## The volume per atom of TaNbAsP (Pc) as a function of biaxial strain in the (010) plane: locating a target value

We look for the biaxial strain in the (010) plane that brings the volume per atom of TaNbAsP (Pc) to 16.212 Å³, allowing a tolerance of 0.040 Å³. The calculations use MACE-MPA-0 in MACE. Calculations are available only at -1.6, -0.8, 0, +0.8 and +1.6 %, so the answer has to be one of these settings.

The first run, at 0 %, gives 16.497 Å³.
The value so far is too high. Since stretching a crystal usually gives it more volume, the next setting to try is -1.6 %, which gives 16.132 Å³.
The target lies between the results at -1.6 % and 0 %, so the next run is at -0.8 %, between the two. It gives 16.312 Å³.
No available setting meets the tolerance. The neighbouring settings -1.6 % and -0.8 % bracket 16.212 Å³, yet both miss it. -1.6 % comes closest, with 16.132 Å³, and linear interpolation puts the target at roughly -1.24 %.